To determine the strain along [010] under uniaxial stress that gives SiGe2SnO8 (Pmmm) a transverse strain of −0.23 % (within 0.03 %), I performed calculations with PBE in VASP. The available data are limited to the settings -2, -1, +1 and +2 %.

The first run, at +1 %, gives −0.13 %. It is known that a crystal that is stretched in one direction usually shrinks across it. With the current value too high, this points me towards +2 %, where the result is −0.25 %. With this result inside the tolerance, no further runs are needed. The search took two runs. Interpolation between the calculated points places exactly −0.23 % at approximately +1.83 %.